Finding the biaxial strain in the (0001) plane that gives Rb3As (P6_3/mmc) the wanted in-plane stress

For Rb3As (P6_3/mmc), the task is to tune the biaxial strain in the (0001) plane until the in-plane stress is -0.30 GPa to within 0.05 GPa. The calculations were done with PBE+D4 in CP2K 2026.2. We can only run at -2, -1, +1 and +2 %, which means the closest match among those is the best we can report.

The first run, at +1 %, gives 0.26 GPa. The value so far is too high. Since more stretching needs more tensile stress, the next setting to try is -2 %, which gave -0.58 GPa.

From the last two runs, a linear estimate gives about -1.0 %. The next run is at -1 %, the closest setting available, and it gives -0.27 GPa. This one is inside the tolerance, which ends the search.